# Finding a wanted mean nearest-neighbour distance among crystals of space group P-6m2 that contain chlorine

Here we go through 12 crystals of space group P-6m2 that contain chlorine, calculating the mean nearest-neighbour distance of one at a time with r2SCAN in GPAW 26.7.0, until one reaches 2.408 Å within 0.050 Å. We already know the mean atomic mass of all candidates. It is listed here.

```
candidate,mean atomic mass (u)
Cs2ZrPCl,84.69
Mg2PCl,28.76
Zn2PCl,49.30
Cs3Br2Cl,99.00
KCdCClO3,35.28
Cs2HfPCl,102.15
Co4AsC2Cl,46.27
Sr2ICl3,68.08
Cs2SnPCl,90.19
Sr2IBrCl2,75.49
Ba2TlPCl2,96.82
Cs2TiPCl,76.02
```

Earlier work on crystals of space group P-6m2 that contain chlorine shows that their mean nearest-neighbour distances mostly grow with their mean atomic masses, so the mean atomic mass of a candidate is a fair guide to its mean nearest-neighbour distance.

For Cs2TiPCl, the first candidate, the mean nearest-neighbour distance is 3.026 Å. The result is above the target. Next is Co4AsC2Cl, with a lower mean atomic mass of 46.27 u, which gives 2.094 Å. A linear estimate from the last two results places the target near a mean atomic mass of 56.29 u. The closest remaining candidate is Zn2PCl, with 49.30 u. It gives 2.438 Å. So this is the crystal that matches the target of 2.408 Å, and the search ends.